We search 10 crystals that contain gallium for an effective hole mass of 0.287 mₑ, allowing 0.005 mₑ. One candidate at a time is calculated with r2SCAN+rVV10 in VASP. Before these calculations, all structures were relaxed with a different method, PBE+D3(BJ). Previous calculations supply the band gap for all candidates. They are collected in the following table.

| candidate | band gap (eV) |
|---|---|
| GaB5Sb3N3 (C2) | 0.556 |
| Al3GaTe2SeS (P3m1) | 0.964 |
| Ga2TeSe (P-6m2) | 0.514 |
| Ga3InTe2Se2 (P3m1) | 0.642 |
| GaInSe2 (P6_3mc) | 0.799 |
| Ga6In2TeSe7 (P3m1) | 0.770 |
| Ga8TeSe7 (P3m1) | 0.933 |
| AlGaCl6 (C2) | 4.227 |
| GaBPN (P-6m2) | 1.052 |
| GaIn3Se4 (P3m1) | 0.704 |

For crystals that contain gallium, earlier results link band gap and effective hole mass: where the band gap is larger, the effective hole mass is mostly larger. This trend guides the choice.

We start with Ga6In2TeSe7 and obtain 0.223 mₑ. The result is too low. With a larger band gap of 0.933 eV, Ga8TeSe7 is next and gives 0.286 mₑ. The match is within the tolerance, so the search over crystals is complete.